## Which of the crystals of three elements reaches the wanted bulk modulus

The question here is which of 10 crystals of three elements has a bulk modulus of 41.99 GPa, within 7.00 GPa. The bulk modulus is calculated for one candidate at a time with SevenNet-l3i5 in SevenNet 0.13.0.

For each candidate, the volume per atom is known from previous calculations. The values are as follows.

```
candidate,volume per atom (Å³)
Cu9Ag3Sn4 (Pm),15.7
PbSb2O6 (R3),15.2
Si4SnC5 (R3m),11.6
CdPb2Te3 (P-3m1),33.1
Sr4ZrO6 (R-3c),16.3
Mn6FeNi (Pm-3),11.3
ReMoP2 (P-3m1),14.4
AlIn3N4 (Pm),14.6
Al2NiRu (P2_1),13.3
ScGa3O6 (R3),10.5
```

For crystals of three elements, a larger volume per atom has mostly been found together with a lower bulk modulus in earlier results. The search uses this to decide which candidate to calculate next.

1. The search starts with Si4SnC5, and the calculation gives 209.01 GPa.
2. Since the result lies above the target, a crystal with a larger volume per atom is taken next: CdPb2Te3, at 33.1 Å³, which gives 40.62 GPa.

The result matches the target of 41.99 GPa within the tolerance, so the search stops with this crystal.